Here we search 13 crystals that contain silicon for one with a density of 10.1 g/cm³, with a tolerance of 0.2 g/cm³. Each step is a PBEsol calculation in VASP 6.6.1 for a single candidate.

The table below gives the mean atomic mass of each candidate, which we know beforehand.

```
candidate   structure  mean atomic mass (u)
SiTe2O6        P2_1/c                 42.14
Si2PbN4          Imma                 45.63
Nb2CuSi2         Immm                 61.11
VWSi4            Cmmm                 57.85
Ti3NiSi8        Pm-3m                 35.58
NiRuSi2          P2_1                 53.98
Mn2GaCo4Si     P4/nmm                 55.43
Si2As2O        Cmc2_1                 44.40
PdMoSi2        P4/mmm                 64.64
SiGeSn2Se8       Imm2                 80.83
Si9C              I-4                 26.48
NbWSiGe          Pmm2                 94.37
CoNiSi2          P2_1                 43.45
```

When we look at earlier results for crystals that contain silicon, a higher mean atomic mass tends to go with a higher density. That gives us a sensible way to choose. We start with SiTe2O6. The calculation gives 5.2 g/cm³. We are below the target, so we go to SiGeSn2Se8, whose mean atomic mass of 80.83 u is higher. This gives 5.4 g/cm³. The result is below the target. Following the rule of thumb, we move to a higher mean atomic mass and choose NbWSiGe (94.37 u), which gives 10.0 g/cm³. This crystal matches the target closely enough, and the search is complete.